## Finding the biaxial strain in its plane at which PtS2 (single layer) reaches a target ionisation energy

Calculations with PBE in Quantum ESPRESSO 7.5 are used to find the biaxial strain in its plane at which the ionisation energy of PtS2 (single layer) equals 6.324 eV within 0.005 eV. Runs are restricted to 0, +1, +2 and +4 %, and the search is confined to these settings.

Starting at +4 %, the result is 6.264 eV.

The search began at the limit of the available settings, and the result there was too low. With only one direction left open, the next run took +1 % and returned 6.348 eV.

A straight line through the last two runs reaches the target at about +1.9 %. The nearest available setting, +2 %, gives 6.327 eV.

Since the result is within the tolerance, the search ends.